## The band gap of ZrHfS4 (P-3m1) as a function of share of Zr replaced by Ti: locating a target value

Using rev-vdW-DF2 in CP2K, we search for the share of Zr replaced by Ti at which the band gap of ZrHfS4 (P-3m1) equals 0.20 eV, give or take 0.03 eV. We take the structures as relaxed with PBE+D3(BJ), a separate method from the one behind the tabulated values. Since calculations could be done at 0, 25, 50 and 75 % only, the question must be answered among these values.

Starting at 25 %, we find 0.45 eV. This is too high, and a single run does not tell us which way to move, so a second run is made at 50 %. It gives 0.32 eV. A linear estimate based on the last two results gives about 73 %. The closest setting available is 75 %, and there the result is 0.22 eV. This lies within the tolerance, so 0.20 eV counts as reached after three runs in total.

All of the calculations mentioned so far appear below, listed in the order in which they were run.

| share replaced (%) | band gap (eV) |
|---|---|
| 25 | 0.45 |
| 50 | 0.32 |
| 75 | 0.22 |